This entry records a search for the pressure at which HgTe (zinc blende) has a maximum zone-centre phonon frequency without LO shift of 105 cm⁻¹, to within 1 cm⁻¹. All runs use PET-OMat-S in UPET. Only the settings 0, 1, 2, 3 and 4 GPa were available for the calculations.

A first calculation was made at 4 GPa. It gave 122 cm⁻¹. Because the first run was made at the extreme setting and its result was too high, the search can proceed in one direction only. The run at 3 GPa followed and gave 118 cm⁻¹. The last two results, joined by a straight line, indicate roughly -0.2 GPa. At 0 GPa, the closest setting, the result was 102 cm⁻¹. A linear estimate from the last two results places the target near 0.6 GPa. The run at 1 GPa, the closest setting available, gave 106 cm⁻¹. The result agrees with the target of 105 cm⁻¹ within the tolerance, so no further runs are needed. The search took four runs.

The following table lists the runs in the order of their execution.

```
pressure (GPa),"max. phonon at Γ, no LO shift (cm⁻¹)"
4,122
3,118
0,102
1,106
```